The goal is a volume per atom of 16.10 Å³, within 0.02 Å³, for ZrHfTi2Si4 (Pm). The setting to adjust is the biaxial strain in the (001) plane, and each run uses PBE in Quantum ESPRESSO. The settings that can be run are -1, -0.5, 0, +0.5 and +1 %, and nothing in between.

We start at 0 % and obtain 16.27 Å³. So far the result is too high, and it is known that stretching a crystal usually gives it more volume. The search therefore continues with −0.5 % and obtains 16.18 Å³. Drawing a straight line through the last two results gives an estimate of about −0.94 %. We run at −1 %, the nearest available setting, and get 16.09 Å³. That is close enough to 16.10 Å³ to lie within the tolerance, so the search stops after three runs.

Below, each run appears in the order it was made.

```
strain (%),volume per atom (Å³)
0,16.27
-0.5,16.18
-1,16.09
```